For InAgO2 (R-3m), which biaxial strain in the (0001) plane gives a strain normal to the plane of -0.6 %, to within 0.1 %? Calculations with PBEsol, run in Quantum ESPRESSO, will tell us. The runs are restricted to -1, -0.5, +0.5 and +1 %, and no other settings can be used.

Starting at +0.5 %, we obtain -0.3 %. Our value is too high. It is known that a crystal that is stretched in a plane usually gets thinner across it, so the search continues with +1 %. This gives -0.6 %. As this falls within the tolerance, we stop the search, having made two runs in total.